The aim was to find which of 9 crystals of space group P4/mmm had a mean nearest-neighbour distance of 2.2828 Å, within 0.0400 Å. The mean nearest-neighbour distance was calculated for one candidate at a time with PBE in VASP 6.6.1. Each candidate's mean atomic mass was known beforehand, as listed here.

```json
[
  {"candidate": "Ba2InAgO4", "mean atomic mass (u)": 70.2},
  {"candidate": "NaEuTl2", "mean atomic mass (u)": 145.9},
  {"candidate": "Al2CoIr", "mean atomic mass (u)": 76.3},
  {"candidate": "LaScGa2O6", "mean atomic mass (u)": 41.9},
  {"candidate": "NaSc2AgSe4", "mean atomic mass (u)": 67.1},
  {"candidate": "K2InAuI6", "mean atomic mass (u)": 115.1},
  {"candidate": "Ba2TaNbO6", "mean atomic mass (u)": 64.5},
  {"candidate": "Ba2ZrVO6", "mean atomic mass (u)": 51.3},
  {"candidate": "BaSrZrHfO6", "mean atomic mass (u)": 59.1}
]
```

In earlier results for crystals of space group P4/mmm, those with a higher mean atomic mass mostly also had a larger mean nearest-neighbour distance, and this trend guided the search.

The search began with K2InAuI6, whose mean nearest-neighbour distance came out as 3.1474 Å. Since the value was too high, Ba2ZrVO6 was calculated next, as its mean atomic mass of 51.3 u was lower. The result was 2.1767 Å. A linear estimate from the last two results placed the target near a mean atomic mass of 58.3 u. The closest remaining candidate was BaSrZrHfO6, at 59.1 u, which gave 2.2553 Å. The search ended here, since this crystal was the one being looked for.